The task: find one of 12 crystals of space group Pm-3m whose density is 2.09 g/cm³, within 0.20 g/cm³. We calculate candidates one by one with PBEsol in VASP 6.6.1.

For all candidates the mean atomic mass is known in advance. Here it is:

```
candidate	mean atomic mass (u)
Al8Pt5Ru3	93
Mg3SbH3	28
Y3BiSe4	99
Sc3PbC	71
Li3ClO	14
GaFe3O	51
Al3InSe4	64
NaAg3Cl4	61
Ti3AlC	37
K3NaH4	18
Y3AlC	61
TiNb3H8	28
```

We draw on earlier results for crystals of space group Pm-3m. In these, a higher mean atomic mass mostly means a higher density. That steers the choice. The first candidate is Y3BiSe4. Its density comes out as 6.67 g/cm³. This is too high. So we pick a crystal with a lower mean atomic mass: GaFe3O, with 51 u. It gives 7.84 g/cm³. The result for GaFe3O moves away from the target. This goes against the rule of thumb. So the mean atomic mass is not all that counts. The search goes on. We need a lower value, so we move to a lower mean atomic mass. Li3ClO has 14 u and gives 2.12 g/cm³. This is within the tolerance of the target, and the search stops after three runs.